This entry records the search for the share of Se replaced by S at which the mean nearest-neighbour distance of ZnSe (zinc blende) reaches 2.34 Å, within 0.01 Å. Each run is a PET-OMAD-S+D3(BJ) calculation performed in UPET. Calculations are available only at the following settings: 0, 33.3, 66.7 and 100 %.

The search begins at 0 %, where the result is 2.41 Å. At the extreme setting used first, the value was too high. This leaves only the settings on one side to be tried. The run at 66.7 % gives 2.31 Å. A linear estimate based on the last two results places the target near 47 %. The closest setting that can be used is 33.3 %, and it yields 2.34 Å. This lies within the tolerance around the target of 2.34 Å, and the search ends after three runs.

The runs described above are listed below in the order in which they were carried out.

```
share replaced (%)  mean nearest-neighbour distance (Å)
0                                                  2.41
66.7                                               2.31
33.3                                               2.34
```